### Finding a target electron affinity among films that contain tellurium

The search covers 17 films that contain tellurium and looks for an electron affinity of 2.89 eV ± 0.06 eV. Each candidate gets its own SCAN calculation in VASP 6.6.1. Structure relaxation precedes these calculations and uses PBEsol. Earlier calculations supply the band gaps listed here for all candidates.

```
candidate          crystal structure                     film  band gap (eV)
Sc2GeTe4(100)                  I-4m2                    8.7 Å           0.56
Sn2Pb3Te3Se2(010)               Imm2                   12.5 Å           0.64
HgTe(110)                          –  12 Å, Te at the surface           0.36
CdTe(11-20)                 wurtzite                    9.2 Å           1.96
Zn5Te2S3(110)                      –  10 Å, Te at the surface           1.51
NaSbTeSe(11-20)                  R3m                    4.2 Å           1.77
Bi3SbTe3Se3(010)                  Cm                    8.5 Å           0.85
PbTe(001)                  rock salt                    9.7 Å           0.85
GeSn2Te2Se(11-20)               P3m1                    6.4 Å           0.41
GeTe(11-20)                      R3m                    8.3 Å           0.57
SnTe(001)                  rock salt                    9.4 Å           0.16
Ge3TeSeS(010)                     Cm                    7.9 Å           0.87
ZnTe(110)                zinc blende                    4.3 Å           2.57
Zn2Cd2TeS3(11-20)                  –   8 Å, Te at the surface           2.60
SnPbTeS(11-20)                   R3m                    8.6 Å           1.00
LiBiTeSe(100)                 Pmn2_1                    8.9 Å           0.61
Ga2Cu2Te3S(110)                    –    8 Å, S at the surface           1.10
```

Among films that contain tellurium, earlier results show that a larger band gap mostly goes with a smaller electron affinity. This guides the choice. The candidate Sc2GeTe4(100) goes first and gives 4.14 eV. The value is too high. Next comes ZnTe(110), with a larger band gap of 2.57 eV, and it gives 2.92 eV. The value falls within the tolerance, which makes this the crystal the search looks for.